# Identifying, among crystals that contain tantalum, a crystal of given effective hole mass

The task is to find which of 12 crystals that contain tantalum has an effective hole mass of 1.3 mₑ, within 0.1 mₑ. The effective hole mass is calculated for one candidate at a time with r2SCAN in VASP. For each candidate, the band gap from earlier calculations is given in the following table.

```
candidate,band gap (eV)
YTaS4 (C2/c),0.843
LiTa2AgO6 (Cmmm),1.934
Sc2TaNbO8 (Immm),2.679
YTaSiGeO8 (I-4m2),3.899
Ta2NbTl3B2O12 (Amm2),2.368
K2TaNbO6 (C2),4.208
TaBiO4 (Cmmm),2.110
LaTaO4 (P-4m2),2.425
TaAlPb2O6 (P4/mmm),1.855
TaSeN (C2/m),0.598
NaTaO3 (Fd-3m),3.218
SrLi2Ta2O7 (I4/mmm),2.663
```

Earlier results show that for crystals that contain tantalum the effective hole mass is mostly larger when the band gap is larger. The choice of candidates follows this trend.

The first calculation, for K2TaNbO6, gives 1.7 mₑ. The result is too high. The next candidate therefore has a smaller band gap: NaTaO3, at 3.218 eV, which gives 1.3 mₑ. The value is within the tolerance of the target, so this is the crystal that was looked for, and two runs were needed.